**Matching a target Young's modulus within crystals that contain gallium**

Which of 8 crystals that contain gallium comes to a Young's modulus of 351.18 GPa, give or take 8.00 GPa? To find out, PET-MAD-S 1.6 calculations in UPET are run for one candidate at a time. For each candidate the volume per atom is already known from earlier calculations, and these values are collected in the following table.

```
candidate   structure  volume per atom (Å³)
Al4Ga2AsN5         Cm                 12.21
YSc8GaN10        P2/m                 11.46
AlGaIn4P6          Cm                 23.82
Ga3Pt2Sn          R3m                 18.70
Sc6GaInN8        Fmm2                 13.22
Ga4Sb3As        P-43m                 27.31
Ga2InBi2As      I-4m2                 30.78
Ga5BP6             Cm                 18.54
```

Earlier results for crystals that contain gallium point to a tendency for the Young's modulus to be lower when the volume per atom is larger, and the search makes use of this. The crystal Ga4Sb3As comes first, and its Young's modulus turns out to be 79.13 GPa. Since the result lies below the target, the next candidate should have a smaller volume per atom. The crystal YSc8GaN10, with 11.46 Å³, gives 346.86 GPa. This meets the target of 351.18 GPa within the tolerance, so this crystal is the match, after two runs.